The question is at which pressure the lattice parameter b of Ni4Si3Ge (Pm) reaches 3.362 Å, within 0.004 Å. Calculations with PBE in CP2K 2026.2 provide the answer. Calculations are available only at 0, 4, 8 and 16 GPa, so the search is confined to these settings.

Starting at 16 GPa, the calculation gives 3.311 Å. It is known that pressure usually shortens the lattice parameters. As the result so far was too low, the search continued with 4 GPa, yielding 3.361 Å. This is close enough to the target of 3.362 Å, and the search ended after two runs.